Tuning the density of Mg2PN3 (Cmc2_1) by biaxial strain in the (100) plane

At what biaxial strain in the (100) plane does Mg2PN3 (Cmc2_1) have a density of 3.191 g/cm³, to within 0.010 g/cm³? I find out with calculations in VASP, using r2SCAN. I can only run calculations at the following settings: -2.4, -1.2, 0, +1.2 and +2.4 %.

Beginning with 0 %, I get 3.140 g/cm³.

The value so far is too low. Since stretching a crystal usually lowers its density, I move to -2.4 %, which gives 3.239 g/cm³.

A linear estimate from the last two runs puts the target near -1.2 %. I run at -1.2 %, the closest available setting, and get 3.190 g/cm³.

The result falls inside the tolerance, and I stop the search at this point.